A crystal with a chosen Young's modulus among crystals that contain lead

You wanted to know which of the 13 crystals that contain lead has a Young's modulus of 143.0 GPa, within 7.0 GPa. Since the Young's modulus has to be calculated for one candidate at a time, I ran them one after another with MACE-MPA-0 in MACE.

Earlier calculations give the formation energy for every candidate, and I have collected these in the following table.

| candidate | formation energy (eV/atom) |
|---|---|
| BaTaAlPbO6 (F-43m) | −2.76 |
| Cd2Pb2Te2SeS (Pm) | −0.41 |
| CdPbTe2 (R-3m) | −0.37 |
| Sr2RuPbO6 (C2/m) | −1.86 |
| Li2SnPbO4 (P-6m2) | −1.58 |
| GePbB2O6 (R-3) | −2.10 |
| SrSn2PbO6 (Fm-3m) | −1.93 |
| CsSnPbCl5 (Fmmm) | −1.46 |
| Mg2PbP2 (P-4m2) | −0.28 |
| Cs4SnPb3Br12 (Im-3m) | −1.44 |
| Ge3SnPb3C (Amm2) | 0.53 |
| Pb4Te2SeS (P4/mmm) | −0.44 |
| Pb2SO (R-3m) | −0.74 |

For crystals that contain lead, earlier results show the formation energy and Young's modulus mostly move in opposite directions: where the formation energy is higher, the Young's modulus is mostly lower. That guided the choice.

To begin with I took Cd2Pb2Te2SeS, which gave 21.0 GPa. That is too low, so next I took a crystal with a lower formation energy: SrSn2PbO6, whose formation energy is −1.93 eV/atom. It gave 197.6 GPa. A linear estimate from the last two results gives a formation energy of roughly −1.46 eV/atom, so I took CsSnPbCl5, the nearest of those left at −1.46 eV/atom, and got 13.7 GPa. A straight line through the last two results puts the target at a formation energy of about −1.79 eV/atom. Of the crystals left, Sr2RuPbO6 comes nearest, at −1.86 eV/atom, and it gave 136.5 GPa. That makes this crystal the one being looked for, and the search stops here.